# Screening crystals of four elements by effective hole mass

The question is which of 10 crystals of four elements has an effective hole mass of 1.103 mₑ, within 0.090 mₑ. We calculate the effective hole mass one candidate at a time, with optB88-vdW in CP2K.

From earlier calculations we already know the minimum direct gap of every candidate. They are collected here.

```
candidate          minimum direct gap (eV)
AlInB2N4 (P3m1)                      0.646
CsSbP2O8 (P-3)                       2.611
AgBiNF (P3m1)                        1.261
Zn3CdSeS3 (P3m1)                     1.162
KLiSn4I10 (I422)                     1.504
Cs2PtH3F3 (Fmm2)                     2.659
Al3GaAs2P2 (P3m1)                    1.237
Ge3PbSe2S2 (Imm2)                    0.759
AlB3P2N2 (Pmm2)                      1.498
Sn5Te2SeS2 (I4mm)                    0.417
```

Among crystals of four elements, a larger minimum direct gap has mostly gone with a larger effective hole mass in earlier results. We use this to decide which candidate to try.

For Zn3CdSeS3, the first candidate, the effective hole mass is 0.324 mₑ. The value falls short, so we go to KLiSn4I10, whose minimum direct gap of 1.504 eV is larger. We obtain 1.056 mₑ. This is the crystal we were looking for, and the search ends here.